Calculations with SevenNet-0 in SevenNet are used to find out at which biaxial strain in the (010) plane the in-plane stress of Si5GeP8 (Pm) equals 1.4 GPa, within 0.3 GPa. Only the following settings are available for runs: -3, -1.5, +1.5 and +3 %.

At -1.5 %, the starting point, the result is -1.5 GPa.

Our current result is too low. We know that more stretching needs more tensile stress, and this tells us to move to +3 %. There the value is 2.4 GPa.

A straight line through the last two runs reaches the target at about +1.8 %. The nearest available setting is +1.5 %, which gives 1.3 GPa.

This result is close enough to the target of 1.4 GPa, and we stop here after three runs.